NiCu2Ag3Sn2 (Pmm2): which biaxial strain in the (010) plane gives a volume per atom of 15.73 Å³, to within 0.01 Å³? Calculations with PBEsol in VASP should answer this. Calculations are limited to the settings -1.5, -1, -0.5 and 0 %.

Began at 0 % and got 15.83 Å³. -0.5 % next, because the value is too high and stretching a crystal usually gives it more volume. Result: 15.76 Å³. Still short of the target after the last step, so further in the same direction, to -1 %. Result: 15.69 Å³. Neither -1 % nor -0.5 % is within tolerance, though the target (15.73 Å³) lies between their results and the two are neighbouring settings. The closer of the two is -0.5 %, with 15.76 Å³. By straight-line interpolation the target would be reached near -0.71 %.